Which of 15 crystals with the Heusler structure has a volume per atom of 11.8 Å³, within 0.2 Å³? I calculated the volume per atom with SevenNet-l3i5 in SevenNet, one candidate at a time. The table below gives the known mean atomic mass of every candidate.

```
candidate  mean atomic mass (u)
AlNiRu2                    72.0
TiPd2Sn                    94.9
Zn2FeSi                    53.7
TaMn2Al                    79.5
NbAlW2                    121.9
TiAlCu2                    50.5
Ta2RuW                    161.7
Co2PtGe                    96.4
CoNi2Si                    51.1
LiGaAg2                    73.1
CrCo2Ge                    60.6
MgIr2Sn                   131.9
NbMn2Al                    57.4
CoRu2Sn                    94.9
VMn2Al                     47.0
```

Among crystals with the Heusler structure, earlier results show that those with a higher mean atomic mass mostly have a larger volume per atom. I used this to guide the choice. A first run for Co2PtGe gives 12.8 Å³. The result lies above the target, so the next candidate was TaMn2Al, with a lower mean atomic mass of 79.5 u. Its result is 13.4 Å³. The rule of thumb failed for TaMn2Al, whose result moved away from the target. The mean atomic mass is not the only factor, so I went on with the search. Since the result is too high, the next candidate has a lower mean atomic mass. I chose CoNi2Si (51.1 u), which gives 10.5 Å³. A straight line through the last two results puts the target at a mean atomic mass of about 63.8 u. Of the remaining candidates, CrCo2Ge comes closest (60.6 u), and it gives 11.8 Å³. This is the crystal sought, with a value that matches 11.8 Å³ within the tolerance.